The question considered is which of 14 crystals of three elements reaches a volume per atom of 20.24 Å³, with a tolerance of 0.60 Å³. The volume per atom is computed candidate by candidate, with PBEsol in VASP.

The mean atomic mass, known for all candidates, is given in the table below.

| candidate | mean atomic mass (u) |
|---|---|
| TaSN (P2_1/c) | 75.7 |
| Zr3TiO8 (Immm) | 37.5 |
| FeRuO3 (R3c) | 41.0 |
| NaNbSe2 (P6_3/mmc) | 68.5 |
| TiNb3C2 (Cm) | 58.4 |
| Si2GeC2 (R3m) | 30.6 |
| Nb2CuRu (P4/mmm) | 87.6 |
| Ba2SO (R-3m) | 80.7 |
| Al3Fe2Ni3 (Amm2) | 46.1 |
| NiRuGe2 (Heusler) | 76.3 |
| AlGaBi2 (P3m1) | 128.7 |
| GaNi3C (Pm-3m) | 51.6 |
| PdMoS4 (Imma) | 55.1 |
| CoCuPt2 (R-3m) | 128.2 |

In earlier results for crystals of three elements, the volume per atom was mostly larger when the mean atomic mass was higher. This tendency is used to select among the candidates.

Si2GeC2 is taken first. Its volume per atom comes out as 12.37 Å³. Too low, so the search moves to a higher mean atomic mass. NaNbSe2, with 68.5 u, gives 19.96 Å³. The result is close enough to 20.24 Å³, so this is the crystal that was looked for. The search took two runs.